**Screening crystals that contain silicon by band gap**

I looked for one of 9 crystals that contain silicon with a band gap of 4.560 eV within 0.200 eV, calculating the candidates one by one with LDA in ABINIT 10.8.3. For the geometries, I used structures that had been relaxed with r2SCAN beforehand. We already have the mean atomic mass for all of them, as listed here.

| candidate | mean atomic mass (u) |
|---|---|
| V2SiAs2S2 (P-6m2) | 49.13 |
| Ti6Nb2Si7Ge (Pmmm) | 46.39 |
| W2MoSi3Ge3 (I4mm) | 85.09 |
| SiGeSn2O8 (R3m) | 38.84 |
| Si7Ge2Sn7 (P3m1) | 73.30 |
| HfSiO4 (P-4m2) | 45.10 |
| Si3GeO8 (P3) | 23.74 |
| TiSiC2 (R3m) | 24.99 |
| SiO2 (Cc) | 20.03 |

Among crystals that contain silicon, a higher mean atomic mass usually goes with a smaller band gap, at least in earlier results. That steered which candidates I picked.

For V2SiAs2S2, the first candidate, the band gap came out as 0.000 eV. Being below the target, this pointed towards a lower mean atomic mass, so I took SiO2 next, with a mean atomic mass of 20.03 u, and got 5.552 eV. Fitting a straight line to the last two results gives a mean atomic mass of 25.23 u or so for the target. Among the rest, TiSiC2 is closest at 24.99 u, and its value came to 1.221 eV. Going by a straight line through the last two results, the target should lie at a mean atomic mass near 21.17 u. I chose Si3GeO8 (23.74 u), the closest of those not yet tried, and got 4.669 eV. So this is the crystal in question, and the search ended after four runs.